The task is to find a biaxial strain in the (110) plane for V2CN (P4/mmm). At that biaxial strain in the (110) plane, the maximum zone-centre phonon frequency without LO shift should be 618 cm⁻¹, within 4 cm⁻¹. Calculations with PBE in VASP 6.6.1 answer this. The settings at which a calculation may be performed are restricted to -2.4, -1.6, -0.8 and 0 %.

The first run is at -2.4 %. It gives 664 cm⁻¹. The first value was too high. It came from a setting at the end of the range. Every other setting lies on the same side. We try -1.6 % and get 640 cm⁻¹. A straight line through the last two runs reaches the target at about -0.87 %. The nearest available setting is -0.8 %. It gives 616 cm⁻¹. This is within the tolerance. The search ends here.